The biaxial strain in the (0001) plane at which Co2NiSi6 (P-3m1) reaches a given volume per atom

At which biaxial strain in the (0001) plane does the volume per atom of Co2NiSi6 (P-3m1) reach 12.45 Å³, within 0.01 Å³? Calculations with PET-OMAD-S in UPET 0.3.1 answer this. For this question the available settings are -1.5, -1, -0.5 and 0 %, and the answer must be drawn from among them.

At -1.5 %, the starting point, the result is 12.38 Å³. The value so far is too low. Since stretching a crystal usually gives it more volume, the next setting lies on the side that corrects this, and it is -0.5 %. It gives 12.53 Å³. A linear estimate from the last two runs places the target near -1.03 %. We take the nearest available setting, -1 %, and obtain 12.45 Å³. With this result inside the tolerance, the search is complete. It took three runs.